Which of 11 point defects in crystals that contain nitrogen has a change in volume per atom of 2.68 %, within 0.50 %? The change in volume per atom is calculated with rSCAN in VASP 6.6.1 for one candidate at a time.

The distance to the site's neighbours of every candidate is known from previous calculations and is collected in the following table.

```
candidate	crystal structure	defect	mean distance to neighbours (Å)
ZrHfN2	P-6m2	25% Se	2.7515
ZrN	rock salt	12.5% V	2.2519
MoN	P6_3/mmc	25% O	2.2856
ZrTiN2	R-3m	25% W	2.1693
ScAlGaN3	P3m1	16.7% S	2.3608
Sc2AlN3	P2/m	16.7% C	2.2143
Y2Sc2InN5	I4/mmm	20% C	2.3642
ZrHf5N6	P-6m2	20% W	2.1900
Hf4CN3	R-3m	16.7% B	2.3239
Hf3TiN4	R-3m	25% C	2.2556
ScAl2InN4	I-4	25% Cd, −1% biaxial strain in the (001) plane	2.2055
```

Among point defects in crystals that contain nitrogen, a larger distance to the site's neighbours has mostly gone together with a larger change in volume per atom in earlier results, and the choice of candidates follows this trend.

1. First, Hf3TiN4 with 25% C is calculated. Its change in volume per atom comes out as 2.16 %.
2. Since the value is too low, MoN with 25% O is chosen next for its larger distance to the site's neighbours of 2.2856 Å. It yields 1.45 %.
3. The value for MoN with 25% O departs from the target, which the rule of thumb did not predict. The distance to the site's neighbours is thus not all that counts, and the search proceeds. To raise the value, a crystal with a larger distance to the site's neighbours is needed. Hf4CN3 with 16.7% B, with 2.3239 Å, gives 2.59 %.

This crystal meets the target, and the search ends after three runs.